Sought is the isotropic strain at which PbTiO3 (P4mm) has a volume per atom of 16.44 Å³, within 0.10 Å³. Calculations with PBE in the unnamed code are used. Only -5.06, 0, +2.31, +5.26 and +5.83 % are supported as settings for new runs.

The calculation at 0 % yields 14.10 Å³. It is known that a stretched lattice has more volume per atom. With the current value too low, +2.31 % was therefore chosen next, and 15.10 Å³ was obtained. From a straight line through the last two results, the target is expected at about +5.41 %. The run at +5.26 %, the nearest possible, gives 16.44 Å³. The target of 16.44 Å³ is thus met within the tolerance, and the search is concluded after three runs.